# Finding the pressure that gives CoNiRuSi6 (I4mm) a target mean nearest-neighbour distance

A mean nearest-neighbour distance of 2.314 Å, within 0.001 Å, is targeted for CoNiRuSi6 (I4mm) by varying the pressure. All runs were made in Quantum ESPRESSO with PBEsol. Apart from 0, 1.5, 3, 4.5 and 6 GPa, no settings are accessible to the runs.

The first run, at 6 GPa, gives 2.296 Å.

The value so far is too low. Since pressure usually brings the atoms closer together, the next run uses 3 GPa, which gives 2.308 Å.

A straight line through the last two runs reaches the target at about 1.5 GPa. The nearest available setting is 1.5 GPa, which gives 2.314 Å.

That lies within the tolerance, and no further runs were needed.